In this example we wanted to know at which share of O replaced by F the lattice parameter a of HfO2 (rutile) reached 4.818 Å, within 0.010 Å. We answered this with r2SCAN calculations in VASP. We could only run calculations at 0, 6.25, 12.5 and 25 %, so we limited the search to these settings.

We started at 6.25 % and got 4.841 Å. Too high. One run did not tell us the direction, so we made a second one at 0 % and got 4.816 Å.

That was close enough, and the search ended here. If we interpolated between our runs, exactly 4.818 Å would come at about 0.50 %.